## Screening crystals of space group P6_3/mmc by formation energy

The target is a formation energy of -2.76 eV/atom, with a tolerance of 0.09 eV/atom. There are 10 crystals of space group P6_3/mmc to choose from. Each formation energy comes from a SevenNet-l3i5+D3(BJ) calculation in SevenNet 0.13.0.

For reference, the table gives the mean nearest-neighbour distance of all candidates. The numbers are from earlier calculations.

| candidate | mean nearest-neighbour distance (Å) |
|---|---|
| AlInO3 | 1.948 |
| GaSe | 2.458 |
| CuScO2 | 1.901 |
| BaH2 | 2.684 |
| Rb3Mo2Cl9 | 2.648 |
| Na2CO3 | 1.689 |
| ScN | 2.126 |
| TiO2 | 1.816 |
| SiO2 | 1.611 |
| NaLiCO3 | 1.670 |

The choice of candidate relies on earlier results for crystals of space group P6_3/mmc. In those results, the formation energy is mostly higher where the mean nearest-neighbour distance is larger. For CuScO2, the first candidate, the formation energy is -2.38 eV/atom. This is too high. So a crystal with a smaller mean nearest-neighbour distance is next: Na2CO3, with 1.689 Å. It gives -1.79 eV/atom. Na2CO3 did not follow the tendency. Its result is further from the target. The mean nearest-neighbour distance is not the whole story, and the search goes on. To bring the value down I chose SiO2, whose mean nearest-neighbour distance of 1.611 Å is smaller. Its result is -2.78 eV/atom. This crystal is the one that was searched for.